Our target is a volume per atom of 23.66 Å³ for GaIn3P4 (Amm2), within 0.03 Å³. We vary the biaxial strain in the (001) plane and calculate each setting with PBEsol in VASP 6.6.1. At present the workflow accepts just the settings -1.5, -0.75, 0, +0.75 and +1.5 %.

At 0 %, the first calculation yields 24.02 Å³. The current value is too high, and stretching a crystal usually gives it more volume. The next run therefore uses -1.5 % and returns 23.67 Å³. The result matches 23.66 Å³ within the tolerance, and the search stops after two runs.